Task: search 11 crystals of 5 elements for a volume per atom of 14.27 Å³ within 0.70 Å³, running PBE in VASP for one candidate at a time.

For each candidate, the mean atomic mass is given:

```
candidate	structure	mean atomic mass (u)
ZnAl2Ga2CdO8	C2/m	35.66
GaIn5Sb3AsP2	Pm	95.50
ZrHf2Ti4NbSi8	Pmm2	59.83
Hf4SiGeSn2O16	P-4m2	54.50
Y4Sc2AlInN8	Pm	43.71
Zr2HfSnPb4O12	I4mm	75.02
CsRbHf2Cu2N4	I-42m	75.85
CsRbSnBr2Cl4	I-4m2	70.97
Ti2WMoCN	Pmm2	66.92
ZrHfSiSnO8	I-4m2	45.38
RbKLa2Sn4O12	I4/mmm	53.46
```

Use the trend found earlier for crystals of 5 elements: a higher mean atomic mass mostly means a larger volume per atom.

We start with ZrHfSiSnO8: 12.29 Å³. The result is below the target, so we move to a higher mean atomic mass and take RbKLa2Sn4O12, at 53.46 u. Result: 13.98 Å³. The search ends here: this crystal is the one sought, after two runs.